Calculations with PBEsol in GPAW 26.7.0 are used to find the thickness of a film with (10-10) faces that brings the density of states near the Fermi level of Ta2NbP3 (P-62m) to 0.32 states/eV per atom within 0.02 states/eV per atom. Calculations are available only at the following settings: 4.9, 9.9, 14.8 and 19.7 Å.

The starting point is 4.9 Å. The result there is 0.93 states/eV per atom. The opening run was placed at the end of the range and returned a value above the target. This leaves candidate settings on one side only. The run at 14.8 Å follows and yields 0.37 states/eV per atom. The previous step moved toward the target without reaching it. A run further on, at 19.7 Å, yields 0.32 states/eV per atom. This is within the tolerance of the target, and the search ends.